### Which pressure gives AlB5As6 (Amm2) the lattice parameter c we want

So for AlB5As6 (Amm2), we're looking for the pressure where the lattice parameter c comes out at 18.30 Å, within 0.01 Å. The runs are PBE+D3(BJ), done in GPAW 26.7.0. We can't pick any setting we like. We can run at 0, 0.5, 1 and 2 GPa, and only there.

At 0.5 GPa, the result is 18.35 Å. That's our starting point. Right now we are too high. Here is the physics: pressure usually shortens the lattice parameters. That points to 1 GPa. The result is 18.33 Å. Draw a straight line through the last two runs. It hits the target at about 1.75 GPa. The nearest setting we can use is 2 GPa. There we get 18.30 Å. That is inside the tolerance. We end the search after three runs.